I ask at which biaxial strain in the (0001) plane the mean nearest-neighbour distance of InBP2 (R3m) reaches 2.122 Å, within 0.001 Å, and answer it with PET-MAD-S 1.6 calculations in UPET 0.3.1. Only the settings -2, -1, 0, +1 and +2 % are open to calculation.

Beginning with +1 %, I get 2.133 Å.

Because stretching a crystal usually moves its atoms apart, a value that is too high tells me which side to search. I choose -1 % and obtain 2.121 Å.

So -1 % is the answer, with 2.121 Å, reached in two runs.

If I interpolate between the runs, exactly 2.122 Å falls at roughly -0.83 %.